Share of Ag replaced by In required for a target density of states near the Fermi level in LiAg3 (Cu3Au type)

At which share of Ag replaced by In does the density of states near the Fermi level of LiAg3 (Cu3Au type) come to 0.29 states/eV per atom, within 0.01 states/eV per atom? Calculations with optB88-vdW in SIESTA 5.4.2 are used to answer this. The crystal structures were relaxed with r2SCAN before these calculations. Only the following settings can be computed: 0, 66.7, 83.3 and 100 %.

Starting at 83.3 %, the result is 0.35 states/eV per atom.

The result lies above the target. With only one run the trend is unknown, so 66.7 % is tried next and gives 0.34 states/eV per atom.

Moving further in the same direction to 0 % gives 0.29 states/eV per atom.

With this result the target of 0.29 states/eV per atom is met within the tolerance, after three runs in total.